The task is to find out at which biaxial strain in the (0001) plane the volume per atom of GaIn3Se4 (P3m1) equals 28.14 Å³, within 0.03 Å³, using calculations with PET-MAD-S 1.6+D3(BJ) in UPET. We can only run the calculations at the following settings: -0.5, 0, +0.5 and +1 %. Values in between are not available.

The calculation at +1 % comes first and gives 28.55 Å³.

So far the value is too high. Here some physics helps: stretching a crystal usually gives it more volume. Following that, we try 0 % and get 28.13 Å³. We have hit the target of 28.14 Å³ closely enough, so no more runs are needed. In total the search took two runs.